Tuning the minimum direct gap of MgSn3O4 (single layer) through the biaxial strain in its plane

To find the biaxial strain in its plane at which MgSn3O4 (single layer) has a minimum direct gap of 2.71 eV, within 0.01 eV, a series of LDA calculations was run in FLEUR MaX-R8.1. All crystals were first relaxed with PBEsol, and the calculations were then performed on the relaxed structures. Runs can be performed at -0.75, 0, +0.75 and +1.5 %, and at no settings in between.

We start at 0 %, where the calculation yields 2.67 eV. The first value lies below the target, but with only one point the direction is unclear. A second run at +1.5 % gives 2.58 eV. According to a straight line through the previous two runs, the target lies at about -0.67 %. At -0.75 %, the setting closest to this, the calculation gives 2.70 eV. The result lies within the tolerance, and the search is complete after three runs.